# GaInO3 (R3c): locating the biaxial strain in the (0001) plane that yields a chosen band gap

This entry records a search for the biaxial strain in the (0001) plane at which GaInO3 (R3c) has a band gap of 1.28 eV, to within 0.03 eV. All runs use PBE in VASP. No settings other than -1.5, 0, +1.5 and +3 % could be computed in this series.

At 0 %, the result was 1.45 eV.

The value exceeds the target, and one run alone does not indicate the direction. A second run at +1.5 % gave 1.26 eV.

The result agrees with the target of 1.28 eV within the tolerance, so no further runs are needed. The search took two runs.

Interpolating between the runs, exactly 1.28 eV would be reached at about +1.34 %.